Setting the band gap of GaN (wurtzite) through the choice of uniaxial strain along z

For GaN (wurtzite), which uniaxial strain along z brings the band gap to 1.63 eV, within 0.02 eV? Each trial is a PBEsol calculation in the unnamed code. The available settings are 0, +0.6, +1.2, +1.8, +2.4 and +3 %. There are no runs at any other setting.

The first run is at +1.8 % and gives 1.69 eV. Too high, and one run alone gives no direction. At +2.4 % the result is 1.62 eV. That is within the tolerance, so the search stops here.